VCrPt4 (C2/m): adjusting thickness of a film with (100) faces to reach a required maximum atomic spin moment

We seek the thickness of a film with (100) faces for which the calculated maximum atomic spin moment of VCrPt4 (C2/m) equals 3.151 μB within 0.008 μB. All runs use PBE in the unnamed code. The setting can take only the values 4.2, 8.4, 12.6 and 16.8 Å, and each run uses one of these.

The first run, at 8.4 Å, gives 3.062 μB.

The value is below the target. Since a single point gives no direction, a second run follows at 12.6 Å. It gives 2.993 μB.

The value moved away from the target, so the direction is reversed. At 4.2 Å the result is 3.154 μB.

This meets the target of 3.151 μB within the tolerance. The search is complete.